Searching crystals of space group C222 for a given band gap

Here we look for a crystal among 10 crystals of space group C222 with a band gap of 6.197 eV, within 0.200 eV, calculating the band gap with SCAN in VASP 6.6.1 candidate by candidate. The structures used here come from an earlier relaxation with PBE. To guide the choice, the mean atomic mass is known for all candidates:

<table>
<tr><th>candidate</th><th>mean atomic mass (u)</th></tr>
<tr><td>Ge2SnO6</td><td>40.0</td></tr>
<tr><td>AuBi8Sb</td><td>199.1</td></tr>
<tr><td>Hf2TiWSi8</td><td>67.8</td></tr>
<tr><td>HfSi2O6</td><td>36.7</td></tr>
<tr><td>ZrPb2O6</td><td>66.8</td></tr>
<tr><td>ZrHfSi2O8</td><td>37.8</td></tr>
<tr><td>Si2CO6</td><td>18.2</td></tr>
<tr><td>ZrHfMo2O8</td><td>49.1</td></tr>
<tr><td>Zr2TiWSi8</td><td>53.2</td></tr>
<tr><td>Si2SnO6</td><td>30.1</td></tr>
</table>

Earlier results for crystals of space group C222 show that those with a higher mean atomic mass mostly have a smaller band gap, which helps guide the choice. First up is AuBi8Sb, with a result of 0.000 eV. Too low. Moving to a lower mean atomic mass, the next choice is ZrPb2O6 (66.8 u), which yields 1.766 eV. The value falls short, so the search turns to Si2SnO6, whose mean atomic mass is lower at 30.1 u. Its result is 3.717 eV. To bring the value up, a crystal with a lower mean atomic mass is needed. Si2CO6, with a mean atomic mass of 18.2 u, gives 6.325 eV. The result falls within the tolerance, so this crystal is the answer and no more candidates need checking.